The strain normal to the plane of In2TeC (R3m) is calculated at several values of biaxial strain in the (0001) plane with MACE-MPA-0 in MACE, until it reaches 0.98 % to within 0.10 %. Calculations are available only at -2, -1, +1 and +2 %.

The search begins at +2 %, which gives -0.96 %.

At this stage the result is too low. It is known that a crystal that is stretched in a plane usually gets thinner across it, so the search moved to +1 %, which gave -0.48 %.

A linear estimate from the last two runs puts the target at roughly -2.0 %. The closest setting available is -2 %, and it gives 0.98 %.

The result is within the tolerance, and no further runs are needed.